We search 9 crystals of space group Pmmm for a maximum zone-centre phonon frequency without LO shift of 995 cm⁻¹, within 8 cm⁻¹, and calculate the maximum zone-centre phonon frequency without LO shift for one candidate at a time with rigid-ion Morse in LAMMPS.

Earlier calculations supply the volume per atom for all candidates, and I list them here.

| candidate | volume per atom (Å³) |
|---|---|
| BaSrZrSnO6 | 14.2 |
| SiGe2SnO8 | 9.8 |
| Zr3GeO8 | 12.0 |
| ZrGeO4 | 11.2 |
| BaSrTiSnO6 | 13.1 |
| TiSi2SnO8 | 9.8 |
| Si3GeO8 | 8.6 |
| Si3SnO8 | 9.2 |
| SrCaTiSnO6 | 12.5 |

Earlier results for crystals of space group Pmmm show that those with a larger volume per atom mostly have a lower maximum zone-centre phonon frequency without LO shift. I use this to guide the choice. We start with Si3GeO8, whose maximum zone-centre phonon frequency without LO shift comes out at 1023 cm⁻¹. To bring the result down, we look for a crystal with a larger volume per atom. Si3SnO8, at 9.2 Å³, gives 1012 cm⁻¹. Because the result is too high, we move to a larger volume per atom and choose SiGe2SnO8 (9.8 Å³). Its result is 989 cm⁻¹. That is close enough to 995 cm⁻¹, and the search ends with this crystal.